The minimum direct gap of ZnTe (wurtzite) as a function of thickness of a film with (11-20) faces, with a search for a target value

At which thickness of a film with (11-20) faces does the minimum direct gap of ZnTe (wurtzite) reach 2.130 eV, within 0.040 eV? I answer this with PBEsol calculations in Quantum ESPRESSO. I can give results for 4.3, 6.4, 8.6 and 10.7 Å only, since these are the settings at which runs are possible.

The first run, at 4.3 Å, gives 2.757 eV.
At the extreme setting used first, the computed value is too high. The remaining settings lie on a single side, and 6.4 Å is taken next. It gives 2.268 eV.
The direction was right, the step too small. At 10.7 Å, further on, I get 1.968 eV.
I next take 8.6 Å, between 6.4 Å and 10.7 Å, since the target lies between their results. This gives 2.133 eV.
This falls within the tolerance, so I ended the search.